We look for the biaxial strain in the (0001) plane that gives BaTiO3 (R3m) a minimum direct gap of 3.458 eV, within 0.010 eV. Each run is a revPBE calculation in Quantum ESPRESSO 7.5. Pick the setting from this list: -2, -1, 0, +1 and +2 %. Other values cannot be run.

First we calculate at 0 %. This gives 3.334 eV. The value is too low. We do not yet know the direction. A second run at −2 % gives 3.189 eV. A straight line through the last two points crosses the target near +1.7 %. The closest setting we can run is +2 %. It gives 3.453 eV. This is within the tolerance, so the search ends.

The next table shows every run described above, in order.

```
strain (%)  minimum direct gap (eV)
0                             3.334
−2                            3.189
2                             3.453
```